In this example, the question is which of 12 crystals of space group Immm has an electron–phonon coupling constant of 0.41, within 0.01. We calculate the electron–phonon coupling constant for one candidate at a time, using PBEsol in the unnamed plane-wave code.

From earlier calculations we already know the Fermi velocity of each candidate. The table lists them.

| candidate | mean Fermi velocity (×10⁵ m/s) |
|---|---|
| NiRh2 | 2.71 |
| Cu2Rh | 3.06 |
| VMo3 | 6.70 |
| Cu2Ru | 3.65 |
| AlMo3 | 3.88 |
| Rh2Ir | 5.03 |
| Cu2Ag | 10.59 |
| TiMo3 | 5.16 |
| PtRh2 | 4.08 |
| NbMo3 | 7.15 |
| Au2Pt | 7.82 |
| PtRu2 | 4.90 |

Earlier results for crystals of space group Immm show that those with a higher Fermi velocity mostly have a smaller electron–phonon coupling constant. We can use this to guide the choice.

The first candidate is NbMo3, and its electron–phonon coupling constant comes out as 0.28. Because the result is too low, we choose PtRu2, whose Fermi velocity of 4.90 ×10⁵ m/s is lower. Its result is 0.38. A straight line through the last two results puts the target at a Fermi velocity of about 4.23 ×10⁵ m/s. Among the crystals left, PtRh2 comes nearest (4.08 ×10⁵ m/s), and it gives 0.41. That value is close enough to the target of 0.41, and this crystal is the one the search was after. It took three runs.